This part searches for a value of the pressure that brings the density of CaSe (rock salt) to 3.918 g/cm³. Results within 0.010 g/cm³ count as a match. The method is MS2, and the program is GPAW. The set of possible settings is 0, 1, 2 and 4 GPa, and no others can be run.

The first calculation is at 0 GPa. The result is 3.778 g/cm³. So far the result is too low. Since pressure raises the density, the next setting should be 1 GPa. The run with 1 GPa gives 3.849 g/cm³. I drew a straight line through the last two results. It meets the target at about 2.0 GPa. The nearest setting is 2 GPa, which gives 3.916 g/cm³. The target of 3.918 g/cm³ is met within the tolerance. The search took three runs.